# Search over biaxial strain in the (111) plane for a given in-plane stress of BaCaTi2O6 (Fm-3m)

The question addressed here is which biaxial strain in the (111) plane gives BaCaTi2O6 (Fm-3m) an in-plane stress of -2.9 GPa, to within 0.6 GPa. Runs are carried out with r2SCAN in VASP. The available runs are restricted to -1.5, -0.75, +0.75 and +1.5 %.

The first run, at +1.5 %, gives 5.6 GPa. The value so far is too high. Since more stretching needs more tensile stress, the next setting lies on the side this indicates, and -0.75 % gives -3.0 GPa. This run, at -0.75 %, gives -3.0 GPa, which is close enough to -2.9 GPa. The search took two runs.